**Locating a specified band gap among crystals that contain hafnium**

The task is to find which of 12 crystals that contain hafnium has a band gap of 3.58 eV, within 0.20 eV. The band gap is calculated for one candidate at a time with LDA in ABINIT. These calculations start from structures relaxed with another method, PBE. The mean atomic mass of each candidate is already known and is listed below.

| candidate | structure | mean atomic mass (u) |
|---|---|---|
| HfPbO3 | R3m | 87 |
| HfPbO3 | cubic perovskite | 87 |
| ZrHfO4 | P-4m2 | 56 |
| BaCaHf2O6 | P4/mmm | 63 |
| HfGeO4 | P-4m2 | 53 |
| ZrHf3O8 | I-42m | 63 |
| Hf5GeN8 | Pm | 77 |
| BaSrHf2O6 | P4/mmm | 68 |
| HfSiO4 | P-42_1m | 45 |
| HfSi | Cmmm | 103 |
| HfGeO4 | Pc | 53 |
| Hf2Au | I4/mmm | 185 |

Among crystals that contain hafnium, a higher mean atomic mass mostly goes with a smaller band gap, according to earlier results. This guides the choice of candidates.

For HfPbO3 (cubic perovskite), the first candidate, the result is 2.28 eV. Since the value is below the target, a crystal with a lower mean atomic mass is chosen next. This is ZrHfO4, at 56 u, and it gives 4.16 eV. From the last two results, a linear estimate puts the target at about 66 u in mean atomic mass. Among those left, BaSrHf2O6 is nearest at 68 u, and its result is 3.53 eV. This crystal meets the target of 3.58 eV, found after three runs.